Our aim was to identify, among 11 aluminium-doped crystals, a crystal with a substitution energy of -1.5 eV to within 0.2 eV. Each candidate's substitution energy was calculated in turn with PET-OMat-S in UPET 0.3.1.

Previous calculations provide the change in volume per atom for all candidates, which are summarised in the table that follows.

```
candidate,crystal structure,defect,change in volume (%)
Si5GeSn2,R3m,"Al-doped, cell of 32 atoms",0.78
Si5SnC6,Pm,"Al-doped, cell of 24 atoms",1.44
GaIr,CsCl type,"Al-doped, cell of 32 atoms",-0.25
GaAgO2,R-3m,"Al-doped, cell of 52 atoms",-0.75
SiC,P6_3mc,"Al-doped, cell of 48 atoms",0.83
IrO2,P4_2/mnm,"Al-doped, cell of 24 atoms",-2.00
GaN,wurtzite,"Al-doped, cell of 36 atoms",-0.55
Ge3C,P-4m2,"Al-doped, cell of 32 atoms",4.64
Si3Ge,P3m1,"Al-doped, −1.5% biaxial strain in the (0001) plane, cell of 36 atoms",0.36
SiGe3,P6_3mc,"Al-doped, −1.6% biaxial strain in the (0001) plane, cell of 32 atoms",0.28
Pt2Ge,P-62m,"Al-doped, cell of 27 atoms",-0.41
```

Since earlier work on aluminium-doped crystals found that a larger change in volume per atom usually accompanies a higher substitution energy, the candidates were chosen with this in mind.

We began with Al-doped Si3Ge and obtained a substitution energy of 0.6 eV. Since the value lay above the target, the next candidate was Al-doped IrO2, which has a smaller change in volume per atom of -2.00 %, and its calculation returned -5.5 eV. Following a straight line through the previous two results, we looked for a change in volume per atom near -0.45 %. The best match left was Al-doped Pt2Ge, with -0.41 %, and it gave -1.4 eV. This is the crystal that was sought, so the search ended here after three runs.